## Search over strain along [001] under uniaxial stress for a target uniaxial stress of WMoO5 (I4mm)

For WMoO5 (I4mm), I searched for the strain along [001] under uniaxial stress that brings the uniaxial stress to 0.978 GPa ± 0.090 GPa. All runs used PBEsol in VASP. Only the settings -1, -0.5, +0.5 and +1 % are open to me for calculations.

I started at -1 % and obtained -0.962 GPa. The value so far is too low. Since more stretching needs more tensile stress, I moved to +0.5 %, which gave 0.466 GPa.

The linear estimate from the two latest runs is +1.04 %. Taking the nearest setting, +1 %, I obtained 0.934 GPa. At +1 % I obtained 0.934 GPa, which meets the target. In total I needed three runs.